This section follows a search for the pressure that gives Co3Pt (Cu3Au type) a density of 13.691 g/cm³, within 0.050 g/cm³, the density being calculated with PBEsol in GPAW. The search is confined to the settings 0, 5, 10, 15 and 20 GPa, since these are the only ones at which a run can be made.

The first run, at 10 GPa, gives 13.579 g/cm³. It is known that pressure raises the density. With the current value too low, this fixes the side on which the search must continue, and the run with 20 GPa returned 14.030 g/cm³. Since the target falls between the values found at 10 GPa and 20 GPa, we try 15 GPa, which lies between them, and obtain 13.809 g/cm³. Although the results for 10 GPa and 15 GPa, which are neighbours among the available settings, bracket 13.691 g/cm³, neither falls within the tolerance, and the search closes without success. The closer result belongs to 10 GPa, at 13.579 g/cm³, and a linear interpolation places the target at roughly 12.4 GPa.

For reference, the table below lists every run discussed so far, arranged in the sequence in which each was made.

| pressure (GPa) | density (g/cm³) |
|---|---|
| 10 | 13.579 |
| 20 | 14.030 |
| 15 | 13.809 |